Among 13 crystals that contain indium, which has a mean nearest-neighbour distance of 3.018 Å, within 0.050 Å? To find out, we calculated the mean nearest-neighbour distance of one candidate at a time with rev-vdW-DF2 in VASP.

The following table gives the known mean atomic mass of each candidate.

```
candidate         mean atomic mass (u)
Zn3In2S6 (P3m1)                     56
InFePBr (P4mm)                      70
In2SbI (P-6m2)                     120
GaIn3Te4 (P3m1)                    116
In8Se7S (R3m)                       94
In2Se3 (R-3m)                       93
InB3N4 (Pmm2)                       25
In2PBr (P-6m2)                      85
In2GeTe4 (R-3m)                    116
InCuO (Pma2)                        65
In3B3PN5 (P3m1)                     40
In2TeSe (P6_3mc)                   109
InB5P3N3 (P-6m2)                    25
```

Earlier results for crystals that contain indium show that those with a higher mean atomic mass mostly have a larger mean nearest-neighbour distance. We use this to guide the choice of candidates.

1. For the first candidate, In8Se7S, the calculation yields a mean nearest-neighbour distance of 2.643 Å.
2. Since the result is too low, we moved to a higher mean atomic mass and calculated In2SbI (120 u), obtaining 3.003 Å.

This crystal therefore meets the requirement, and no further candidates need to be calculated.